Mean nearest-neighbour distance of ZrTi2Zn2Sn2 (Fmmm) as a function of biaxial strain in the (010) plane

The biaxial strain in the (010) plane at which the mean nearest-neighbour distance of ZrTi2Zn2Sn2 (Fmmm) comes to 2.6950 Å, within 0.0030 Å, is sought. Calculations were performed with PBE in VASP. No settings other than -3, -2, -1 and 0 % were considered in the calculations.

First, a run at 0 % is performed, giving 2.7561 Å. The next run used -1 %, which gave 2.7370 Å. This setting was chosen on the side indicated by physics, since stretching a crystal usually moves its atoms apart and the preceding value was too high. A linear estimate through the last two results gives about -3.2 %. The closest available setting, -3 %, is used next and yields 2.6955 Å. This value lies within the tolerance, so the search was concluded after three runs.